Runs with PBEsol in VASP 6.6.1 are made on 10 crystals of space group I-42m that contain nitrogen, one candidate at a time, to find one with a lattice parameter a of 4.2623 Å to within 0.0600 Å.

The mean atomic mass of every candidate is already known and is listed below.

```json
[
  {"candidate": "Ga3AlN4", "mean atomic mass (u)": 36.5},
  {"candidate": "BeAl2SiN4", "mean atomic mass (u)": 18.4},
  {"candidate": "CsKY2Cd2N4", "mean atomic mass (u)": 63.1},
  {"candidate": "AlGaIn10N12", "mean atomic mass (u)": 58.9},
  {"candidate": "GaAl3N4", "mean atomic mass (u)": 25.8},
  {"candidate": "Ga4SbPN2", "mean atomic mass (u)": 57.5},
  {"candidate": "Al4Ga4Sb6PN", "mean atomic mass (u)": 72.6},
  {"candidate": "Al4CSN2", "mean atomic mass (u)": 22.5},
  {"candidate": "In4CN2O", "mean atomic mass (u)": 64.4},
  {"candidate": "K2Li2HfTiN4", "mean atomic mass (u)": 37.4}
]
```

The choice is steered by earlier results for crystals of space group I-42m that contain nitrogen, in which mean atomic mass and lattice parameter a mostly rise together, a higher mean atomic mass going with a larger lattice parameter a.

A first run on CsKY2Cd2N4 returns a lattice parameter a of 5.8978 Å. As the result is above the target, the next candidate should have a lower mean atomic mass. BeAl2SiN4, at 18.4 u, comes out at 4.2233 Å. This is the crystal we were looking for, so the search stops here.